I looked for the pressure that brings the lattice parameter a of KLiSe (P4/nmm) to 4.2760 Å, within 0.0090 Å, using PBEsol in VASP. For reference, the setup only allows runs at 0, 1.5, 3 and 4.5 GPa.

The first setting tried is 0 GPa, which gives 4.4577 Å. The current value is too high, and pressure usually shortens the lattice parameters. That makes 1.5 GPa the sensible next step. It gave 4.3872 Å. From the last two runs, a linear estimate gives about 3.9 GPa. The next run is at 4.5 GPa, the closest setting available, and it gives 4.2783 Å. This one is inside the tolerance, which ends the search.